**Screening crystals that contain indium for a target volume per atom**

The task is to find, among 11 crystals that contain indium, a crystal whose volume per atom is 26.4 Å³ within 0.6 Å³. Each candidate is calculated in turn with PBE, using VASP 6.6.1.

We start from the following table, which gives the known mean atomic mass of each candidate.

| candidate | structure | mean atomic mass (u) |
|---|---|---|
| Ga2InN3 | I-4m2 | 49.38 |
| HfIn2Se5 | P3m1 | 100.37 |
| PrInBr4 | I4/mmm | 95.89 |
| ScInTeSe | Cm | 91.59 |
| ZrIn2F6 | P4/mmm | 48.32 |
| In3GeO2 | P6mm | 74.85 |
| AlIn2Sb3 | I-4m2 | 103.65 |
| In4SbAs3 | P-43m | 100.73 |
| GaInAs2 | P-4m2 | 83.60 |
| NbIn2S3 | P6/mmm | 69.79 |
| In2SiS5 | Cmcm | 52.25 |

Earlier results for crystals that contain indium show that those with a higher mean atomic mass mostly have a larger volume per atom. We use this to guide the choice.

The search opens with ScInTeSe, which gives 28.4 Å³. Too high, so a lower mean atomic mass is wanted. We take GaInAs2 (83.60 u), which yields 26.6 Å³. With this result we have found the crystal sought, and the search ends.